Search over biaxial strain in its plane for a wanted effective electron mass of WMoO6 (single layer)

Runs with TASK in VASP were made to find the biaxial strain in its plane at which WMoO6 (single layer) had an effective electron mass of 0.52 mₑ, within 0.01 mₑ. All structures used here had been relaxed beforehand with HSE06. Only the settings -0.8, 0, +0.8 and +1.6 % were available for the runs.

A first calculation was made at 0 %. The result was 0.58 mₑ. The result was too high. With only one point, the direction was unknown, so −0.8 % was tried next, and it gave 0.52 mₑ. This met the target: at −0.8 % the value was 0.52 mₑ, after two runs in total.